### Which biaxial strain in the (0001) plane gives WMoTe4 (P-6m2) the wanted density

Goal: a density of 8.2 g/cm³ for WMoTe4 (P-6m2), within 0.1 g/cm³, by choice of biaxial strain in the (0001) plane. The runs are done with rev-vdW-DF2 in VASP 6.6.1. The choice of settings is limited to -3, -1.5, 0, +1.5 and +3 %.

The search begins at −3 %, with a result of 9.0 g/cm³. So far the result is too high. We know that stretching a crystal usually lowers its density. This points to −1.5 % as the next setting, which gives 8.8 g/cm³.

A straight line through the last two points hits the target at about +3.0 %. At +3 %, the closest available, we obtain 8.2 g/cm³. This meets the target of 8.2 g/cm³ within the tolerance, and the search stops.